To establish the strain along [110] under uniaxial stress that gives ZnAlCd (P4mm) a density of 6.33 g/cm³ (tolerance 0.01 g/cm³), a series of PBEsol calculations was performed with GPAW. Runs are available at -3, -2, -1 and 0 % and at no other settings.

The search started at 0 %, where the value obtained was 6.27 g/cm³. It is known that stretching a crystal usually lowers its density. With the current value too low, the search moved to −1 %, where the result was 6.30 g/cm³.

A linear estimate based on the last two runs places the target near −2.0 %. We therefore calculated at −2 %, the closest available setting, and obtained 6.34 g/cm³. The result is within the tolerance, and no further runs were needed. In total the search took three runs.

For reference, the runs described above are summarised below in chronological order.

| strain (%) | density (g/cm³) |
|---|---|
| 0 | 6.27 |
| −1 | 6.30 |
| −2 | 6.34 |